The task here is to find the share of Sn replaced by Pb that brings the maximum zone-centre vibration frequency of CoSn2 (I4/mcm) to 167 cm⁻¹, with a tolerance of 4 cm⁻¹. The answer comes from calculations with r2SCAN using the unnamed plane-wave code. Calculations are available only at the following settings: 0, 25, 50, 75 and 100 %.

We start at 25 % and obtain 206 cm⁻¹. Too high, then. One result alone does not show the direction, so the next run is at 75 %. The result is 166 cm⁻¹. This lies close enough to the target, and we stop here. By interpolation between the runs, we can estimate that exactly 167 cm⁻¹ is reached at about 73.8 %.